Biaxial strain in the (001) plane and the in-plane stress of Ta4C5 (I4/m)

The aim of this series of runs is to find the biaxial strain in the (001) plane at which the in-plane stress of Ta4C5 (I4/m) reaches -6.17 GPa, within 1.00 GPa. Each run is a PBE calculation in VASP 6.6.1. Runs can be carried out at -2, -1, +1 and +2 % and at no other settings.

Starting at +2 %, the value obtained is 8.14 GPa.
The result up to here was too high. Given that more stretching needs more tensile stress, the appropriate next setting was +1 %, and it gave 4.79 GPa.
Drawing a straight line through the two most recent results puts the target at about -2.3 %. The closest setting that can be used is -2 %, which gives -12.45 GPa.
According to a linear estimate based on the last two runs, the target is reached at about -0.9 %. The nearest available setting is -1 %, where the result is -5.82 GPa.
That result lies close enough to the target of -6.17 GPa, and no further runs were needed.